Screening crystals of four elements for a target minimum direct gap

Among 16 crystals of four elements, we search for one with a minimum direct gap of 5.5 eV, within 0.1 eV. Candidates are calculated one at a time with HSEsol in VASP. The underlying structures come from a prior relaxation with PBEsol.

The mean atomic mass of each candidate is already known:

```
candidate           mean atomic mass (u)
Pb5Te2Se2S (Imm2)                 148.12
CdPb2SeS2 (P3m1)                  111.65
MgZn2Cd3Te6 (P3m1)                104.82
Lu2GaInO6 (P-6m2)                  63.05
HfSnSe2S2 (C2)                     86.54
ScInSeS (R3m)                      67.70
ZrHfTi2O8 (Pmm2)                   41.12
TiZnCu2S4 (I-42m)                  46.07
BaTi2SnO6 (P4/mmm)                 44.78
Al4Ga4As5P3 (Pm)                   53.40
ZnCdTeSe (Pmm2)                    96.09
Al2GaSbAs2 (P3m1)                  65.88
ScPbSe2I (I-4m2)                  107.40
Na3LiAl4O8 (C2)                    19.49
ScInCu2O4 (C2/m)                   43.86
Cd2HgSeS2 (P3m1)                   94.75
```

In crystals of four elements, earlier results link a higher mean atomic mass mostly to a smaller minimum direct gap. This trend guides which candidate comes next.

The minimum direct gap of Al2GaSbAs2, the first candidate, comes out as 0.6 eV. This is too low, so a crystal with a lower mean atomic mass is next: Na3LiAl4O8, at 19.49 u. It gives 5.5 eV. The result meets the target of 5.5 eV within tolerance, and the search ends with this crystal after two runs.